**Finding the wanted electron affinity among films that contain tin**

Which of 13 films that contain tin has an electron affinity of 4.4 eV, within 0.1 eV? We calculate the electron affinity for one candidate at a time with PBEsol in VASP. For each candidate the mean nearest-neighbour distance is already known from previous calculations, as shown below.

| candidate | crystal structure | film | mean nearest-neighbour distance (Å) |
|---|---|---|---|
| Sn2TeS(010) | Cm | 6.4 Å | 2.679 |
| SnO2(100) | rutile | 11.9 Å | 2.045 |
| ZnSnTeC(11-20) | R3m | 7.6 Å | 2.171 |
| SnSiO4(100) | I-4 | 8.0 Å | 1.684 |
| Ge4SnTe4S(11-20) | R3m | 8.4 Å | 2.693 |
| SnPbTeSe(100) | P4/nmm | 8.8 Å | 2.897 |
| BaSnS2(010) | P2_1/c | 18.0 Å | 2.688 |
| PbSnS2(110) | P4/mmm | 11.7 Å | 2.633 |
| GeSnO4(001) | P2_1/c | 7.6 Å | 1.873 |
| SrCaSn(010) | Pnma | 10.3 Å | 3.174 |
| Sn2TeSe(11-20) | R-3m | 8.7 Å | 2.823 |
| HgSnN2(11-20) | R3m | 5.4 Å | 2.027 |
| Si2SnN4(010) | P2_1/m | 6.1 Å | 1.725 |

Within films that contain tin, earlier results show that the electron affinity is mostly smaller when the mean nearest-neighbour distance is larger. Candidates are chosen with this in mind.

1. First we calculate PbSnS2(110): the electron affinity is 3.3 eV.
2. The result falls short of the target. We pick a crystal with a smaller mean nearest-neighbour distance, ZnSnTeC(11-20) at 2.171 Å, and obtain 4.4 eV.

With this result the target of 4.4 eV is met, and the search among the crystals is complete.